### Finding the share of Sc replaced by Li that gives Sc (fcc) a target density of states near the Fermi level

At what share of Sc replaced by Li does the density of states near the Fermi level of Sc (fcc) reach 1.867 states/eV per atom, within 0.070 states/eV per atom? We answer this with PBE calculations in CP2K 2026.2. Calculations can only be run at the following settings: 0, 50, 75 and 100 %.

At 100 % the result is 0.497 states/eV per atom.

Starting from an extreme setting gave a value below the target. That leaves only the settings on one side, and 50 % comes next, at 1.266 states/eV per atom.

The last two points, joined by a straight line, meet the target at about 11 %. We used 0 %, the nearest setting, which gives 1.874 states/eV per atom.

This is close enough to 1.867 states/eV per atom, and the search ends after three runs.